Adjusting the pressure to set the volume per atom of HfSi3GeSnN8 (Pm)

We seek the pressure at which HfSi3GeSnN8 (Pm) has a volume per atom of 11.99 Å³, to within 0.03 Å³, and determine it with PET-MAD-S 1.6 calculations in UPET. Only a discrete set of settings can be examined here, namely 0, 1.5, 3, 4.5 and 6 GPa.

We begin at 0 GPa and obtain 12.53 Å³. It helps here to recall that pressure lowers the volume per atom. The value obtained so far is too high, so the next run uses 1.5 GPa, on the side this indicates, and yields 12.39 Å³.

Drawing a straight line through the last two results, we expect the target at about 5.8 GPa. The closest setting we can use is 6 GPa. It gives 12.00 Å³. With this result inside the tolerance, the search is complete. It took three runs.